We search for the strain along [001] under uniaxial stress that brings the mean nearest-neighbour distance of Sb2Se3 (Pnma) to 2.641 Å within 0.001 Å, using r2SCAN+D3(BJ) in the unnamed code. The available runs cover -2, -1, 0, +1 and +2 % and no settings in between.

The first run, at -1 %, gives 2.645 Å.

Too high. Since one point does not fix the direction, a second run at +1 % follows and yields 2.638 Å.

A straight line through the last two runs reaches the target at about +0.1 %. The nearest available setting is 0 %, which gives 2.641 Å.

This lies within the tolerance around the target of 2.641 Å, so the search stops after three runs.